## Identifying a crystal with a prescribed formation energy among crystals that contain vanadium

We searched among 13 crystals that contain vanadium for one with a formation energy of −2.5789 eV/atom, within 0.0600 eV/atom, calculating the formation energy with PBE in GPAW for one candidate at a time.

The candidates and their mean nearest-neighbour distance, taken from earlier calculations, are summarised in the following table.

| candidate | structure | mean nearest-neighbour distance (Å) |
|---|---|---|
| Ti2NbVSi4 | Pmm2 | 2.571 |
| Hf3VSi8 | C222 | 2.585 |
| VB2 | P6_3/mmc | 1.878 |
| Ta3VMo2C6 | Pm | 2.150 |
| NbVW2Si4Ge4 | Pmma | 2.638 |
| ZrVMnOs | F-43m | 2.684 |
| TaVN | P4/nmm | 2.137 |
| V6AlP | Pm-3 | 2.376 |
| VFeO3 | R32 | 1.958 |
| TaNb2VO10 | Pm | 1.823 |
| V2CrFe | P4/mmm | 2.500 |
| Ta2VMn | P2/m | 2.630 |
| V6OsGe | Pm-3 | 2.439 |

Among crystals that contain vanadium, earlier results indicate that a larger mean nearest-neighbour distance is mostly accompanied by a higher formation energy. This relation was used to select the next candidate. We began with TaVN, for which the calculation yields −0.8490 eV/atom. As the value lies above the target, the search continued with VB2, which has a smaller mean nearest-neighbour distance of 1.878 Å and gives −0.6314 eV/atom. Against the rule of thumb, VB2 yields a value further from the target, so the mean nearest-neighbour distance alone cannot account for the trend. We continued with the candidates still left. As the value lies above the target, the search continued with TaNb2VO10, which has a smaller mean nearest-neighbour distance of 1.823 Å and gives −2.5915 eV/atom. Its value matches the target of −2.5789 eV/atom within the tolerance, so this is the crystal that was sought.